A crystal with a minimum direct gap of 0.59 eV, within a tolerance of 0.08 eV, is sought among 11 crystals that contain tin. Calculations are performed one crystal at a time, with r2SCAN in VASP 6.6.1. For each candidate, the mean nearest-neighbour distance has been obtained in earlier calculations. These values are listed here.

| candidate | structure | mean nearest-neighbour distance (Å) |
|---|---|---|
| Sr2TiSnO6 | P4/mbm | 2.11 |
| ZnCu2SnSeS3 | P1 | 2.34 |
| CdGe2SnN4 | Cm | 1.93 |
| ZnSn2O3 | Cmm2 | 2.07 |
| Si2GeSnO8 | Imm2 | 1.80 |
| CdSnO2 | I4mm | 2.16 |
| Si7Sn | Pmm2 | 2.38 |
| Si3Sn3N8 | R3 | 1.80 |
| ZrGe3Sn2O9 | Cmmm | 2.03 |
| SnPb3Te4 | Cmmm | 3.23 |
| SiGeSn2O8 | I-4m2 | 1.75 |

For crystals that contain tin, earlier results indicate that the minimum direct gap is mostly smaller where the mean nearest-neighbour distance is larger. The candidates are chosen on this basis.

Starting with ZnSn2O3, a value of 1.77 eV was obtained.

Since the value was above the target, Si7Sn was tried next, with a larger mean nearest-neighbour distance of 2.38 Å. The result was 0.58 eV.

With this result inside the tolerance, the search among the crystals was concluded after two runs.